**Search for a specified volume per atom in crystals of space group I4_1/amd**

Which of 13 crystals of space group I4_1/amd has a volume per atom of 25.697 Å³, within 0.600 Å³? We answer this by calculating the volume per atom of one candidate after another with PBE in VASP.

The mean atomic mass of each candidate is already known and is listed below.

| candidate | mean atomic mass (u) |
|---|---|
| LaSi2 | 65.0 |
| PrMnCo8Ge2 | 67.7 |
| Tl2Ru | 169.9 |
| FeB | 33.3 |
| ScCu2 | 57.3 |
| NaBiS2 | 74.0 |
| Cu2Te | 84.9 |
| NbSiN2 | 37.3 |
| NiCu | 61.1 |
| NbAl | 59.9 |
| LaAsO4 | 46.3 |
| TmFe8CoGe2 | 68.3 |
| TbNi9Ge2 | 69.4 |

Earlier results for crystals of space group I4_1/amd show that those with a higher mean atomic mass mostly have a larger volume per atom. This guides the choice of candidates. The first candidate is Cu2Te, with a calculated volume per atom of 21.018 Å³. This is below the target, so a crystal with a higher mean atomic mass is next: Tl2Ru, with 169.9 u. It gives 25.327 Å³. With a result matching 25.697 Å³, this crystal is the one sought, identified after two runs.